Among 11 crystals that contain tin, we look for a maximum zone-centre phonon frequency without LO shift of 270.9 cm⁻¹, give or take 30.0 cm⁻¹. The candidates are calculated one after another using LDA in VASP. Here is the volume per atom of each candidate, as found in earlier calculations.

```
candidate  structure  volume per atom (Å³)
Ca2ZrSnO6     P4/mmm                  13.1
TiCo2Sn      Heusler                  13.1
NiSn       NiAs type                  16.3
SrCaSn2O6       Imm2                  12.6
SrHf2SnO6       Amm2                  13.6
Hf2SnPbO6       Amm2                  13.7
GeSn       rock salt                  22.6
Au3Sn          P-6m2                  18.4
SnSiO4        I4_1md                   9.8
SnPbBi2O6         R3                  15.1
SnPbO3          Amm2                  13.4
```

Earlier results for crystals that contain tin show that those with a larger volume per atom mostly have a lower maximum zone-centre phonon frequency without LO shift. We use this to guide the choice. We start with SnSiO4, whose maximum zone-centre phonon frequency without LO shift comes out as 878.8 cm⁻¹. Too high. We move to NiSn, whose volume per atom is larger at 16.3 Å³, and get 266.1 cm⁻¹. That meets the target of 270.9 cm⁻¹, and this crystal is the one we were after.